# A crystal with a set density among crystals that contain copper

Which of 9 crystals that contain copper has a density of 9.3 g/cm³, within 0.2 g/cm³? The density is calculated with PBE in VASP, one candidate at a time.

For guidance, the mean atomic mass of each candidate is given here.

```
candidate          mean atomic mass (u)
V6NiCu (Pm-3)                     53.49
CoCu2 (C2/m)                      62.01
Co3Cu2Pd (P3m1)                   68.39
MgHfCu2O4 (P-3m1)                 49.24
Al8Cu3Ir (C222)                   49.89
CoNi2Cu4Pt (P4mm)                 78.20
NiCu2Ag (P2/m)                    73.41
SrCuP (P6_3/mmc)                  60.71
InCu2Sb (P-6m2)                   90.92
```

For crystals that contain copper, earlier results show mean atomic mass and density mostly rising together. A higher mean atomic mass therefore points to a higher density.

Candidate one is Al8Cu3Ir, at 5.4 g/cm³. The value falls short of the target, which points to a higher mean atomic mass. CoNi2Cu4Pt, with 78.20 u, gives 10.8 g/cm³. By a linear estimate from the last two results, the target lies near a mean atomic mass of 70.34 u. The closest candidate left is Co3Cu2Pd (68.39 u), which yields 9.3 g/cm³. This is the crystal the search was looking for.